**Finding the biaxial strain in the (110) plane that gives LiCl (rock salt) a chosen strain normal to the plane**

The strain normal to the plane of LiCl (rock salt) is to be brought to -1.45 %, within 0.20 %, by a suitable choice of biaxial strain in the (110) plane. The calculations use r2SCAN in VASP 6.6.1. Calculations can be run only at the settings -3, -1.5, +1.5 and +3 %, so the answer has to be taken from among these values.

The result of the first run, at -1.5 %, is 0.83 %. Here the value is too high, and a crystal that is stretched in a plane usually gets thinner across it. This points to +3 % as the next setting, which yields -1.53 %. The target, -1.45 %, is reached within the tolerance, so the search ends.